**Using the biaxial strain in the (0001) plane to bring the volume per atom of SnSe2 (CdI2 type) to a chosen value**

The question was at which biaxial strain in the (0001) plane the volume per atom of SnSe2 (CdI2 type) would reach 25.24 Å³, within 0.02 Å³, and we answered it with PBE+D3(BJ) calculations in VASP 6.6.1. Only the settings -1.5, -1, -0.5 and 0 % are admissible for the calculations.

Our first try was at 0 %, which came out at 25.60 Å³. At this point the value was too high. We knew that stretching a crystal usually gives it more volume, so we moved to −1 %, which gave 25.36 Å³.

Going by a straight line through the two latest results, the target sat at roughly −1.50 %. The closest setting on offer was −1.5 %, which came out at 25.23 Å³. So we had hit the target within the tolerance and stopped.

The table below lists every run described above, in the order they were made.

```
strain (%),volume per atom (Å³)
0,25.60
-1,25.36
-1.5,25.23
```